Selection of a crystal from crystals of four elements for a set formation energy

To identify which of 10 crystals of four elements had a formation energy of -0.6471 eV/atom within 0.0900 eV/atom, the candidates were calculated individually with PBEsol in CP2K.

Earlier calculations had already provided the volume per atom for each candidate, as shown below.

| candidate | structure | volume per atom (Å³) |
|---|---|---|
| TiSiGeO6 | P2 | 16.9 |
| Bi2Sb2P3Br3 | Cm | 29.7 |
| Y2TaNbO8 | P2 | 12.1 |
| ScNbPb2O6 | P4/mmm | 13.5 |
| HfTiPb2O6 | Pmm2 | 13.4 |
| HfNi2PtSi4 | Pm | 14.4 |
| Al2GaAs2P | P3m1 | 22.5 |
| Zn2CdHgSe4 | R3m | 25.9 |
| TaCu2BrN2 | P-6m2 | 12.9 |
| SrZrCO | P3m1 | 18.8 |

The choice of candidates was guided by earlier results for crystals of four elements, in which the formation energy was mostly higher where the volume per atom was larger.

The first calculation, for ScNbPb2O6, yielded -2.3114 eV/atom.

To raise the result, a candidate with a larger volume per atom was selected, namely Al2GaAs2P (22.5 Å³). It gave -0.4276 eV/atom.

Being too high, the result led to the choice of SrZrCO, a crystal with a smaller volume per atom of 18.8 Å³, which yielded -1.4389 eV/atom.

The search, which comprised three runs in total, did not produce the wanted crystal. Its guiding rule and the results obtained up to that point required a volume per atom from 18.8 Å³ to 22.5 Å³, and no remaining candidate met this condition. The nearest result, -0.4276 eV/atom, belonged to Al2GaAs2P.